Calculations with PBE in VASP search 13 crystals that contain selenium for a density of 3.703 g/cm³, within 0.200 g/cm³. One candidate is calculated at a time.

The mean atomic mass is already available for each candidate. It is shown in the table.

| candidate | mean atomic mass (u) |
|---|---|
| HgPb3Se4 (R-3m) | 142.26 |
| SnPb6Te6Se (R3m) | 157.61 |
| Na2TaNbSe6 (R3) | 79.37 |
| Zn5Se4S (R3m) | 67.48 |
| Mg5HgTe4Se2 (P3m1) | 82.54 |
| Zn3CdTeSe2S (Cmm2) | 78.27 |
| Rb2SeBr6 (Fm-3m) | 81.04 |
| ZnCd3Te2Se2 (Cmm2) | 101.97 |
| InCuSeS (P3m1) | 72.35 |
| NbV2MoSe8 (Pmmm) | 76.88 |
| NiAs2Se6 (P-31m) | 75.82 |
| Sb4Te4SeS (Pm) | 110.85 |
| SiSe2 (I-42d) | 62.01 |

Among crystals that contain selenium, a higher mean atomic mass mostly goes with a higher density, according to earlier results. The search made use of this.

1. The first calculation, for Zn5Se4S, gives 4.894 g/cm³.
2. The result is too high. The next crystal, SiSe2, has a lower mean atomic mass of 62.01 u. It yields 3.752 g/cm³.

This crystal is the one sought. The search needed two runs in total.